**Finding the pressure that gives Nb2VN3 (P-3m1) a desired density**

Here the question is at which pressure the density of Nb2VN3 (P-3m1) comes to 7.836 g/cm³ (within 0.008 g/cm³). Calculations with PET-MAD-S 1.6 in UPET provide the answer. Runs are available at 0, 1.5, 3 and 6 GPa and at no other settings.

The first run, at 0 GPa, gives 7.662 g/cm³. The value so far is too low. Since pressure raises the density, the next run moved to 1.5 GPa, which gave 7.706 g/cm³. From a straight line through the last pair of results, the target should be reached near 5.9 GPa. The nearest setting available to us is 6 GPa, and it yields 7.831 g/cm³. This meets the target of 7.836 g/cm³ within the tolerance, which concludes the search.